## Share of Al replaced by In required for a target lattice parameter c in Al3GaO6 (R3)

The aim was a lattice parameter c of 13.375 Å for Al3GaO6 (R3), with a tolerance of 0.060 Å, reached by varying the share of Al replaced by In. All runs were done in ABINIT 10.8.3 at the PBEsol level. Runs were available for 0, 33.3, 66.7 and 100 %, and only for these.

Starting at 100 %, the calculation returned 14.222 Å.

Next came 33.3 %, which gave 13.411 Å. It was chosen because the first run, made at an extreme setting, had given a value that was too high, leaving settings on one side only. This was within the tolerance, and the search ended after two runs.